### Selecting from crystals of four elements by density

Which of 11 crystals of four elements has a density of 5.30 g/cm³, within 0.10 g/cm³? The density is calculated with PET-OMAD-S in UPET 0.3.1, one candidate at a time. For each candidate, the mean atomic mass is already available:

| candidate | structure | mean atomic mass (u) |
|---|---|---|
| ZrTaNb2Si8 | C222 | 56.9 |
| Sr2ZrTiO6 | Fm-3m | 41.0 |
| SbAs3Te5Se | Cm | 106.3 |
| BaCaMg4As4 | P2/m | 57.4 |
| Ba2YTi3O8 | P4/mmm | 45.4 |
| GaInSbN | P3m1 | 80.1 |
| Sc2NbVSi4 | Pm | 43.3 |
| K2Li2TeS | Imma | 42.0 |
| ZrTi2PdSi4 | Pm | 50.7 |
| AlGa2In3P6 | P31m | 58.1 |
| Zr3HfNi4Sn4 | P-43m | 96.8 |

In crystals of four elements, as earlier results show, the density mostly rises with the mean atomic mass: a higher mean atomic mass goes with a higher density. This guides the search.

SbAs3Te5Se is calculated first. The result is 6.49 g/cm³. Too high. The search moves to a lower mean atomic mass and takes Zr3HfNi4Sn4 (96.8 u). Its result is 8.66 g/cm³. This is against the rule of thumb: Zr3HfNi4Sn4 lies further from the target. Other factors besides the mean atomic mass matter. The search continues. Since the value is too high, Ba2YTi3O8 is chosen next for its lower mean atomic mass, 45.4 u. It gives 6.00 g/cm³. That is too high, so the next candidate has a lower mean atomic mass: Sr2ZrTiO6, with 41.0 u. It gives 5.30 g/cm³. This crystal is the one that was looked for, and the search ends after four runs.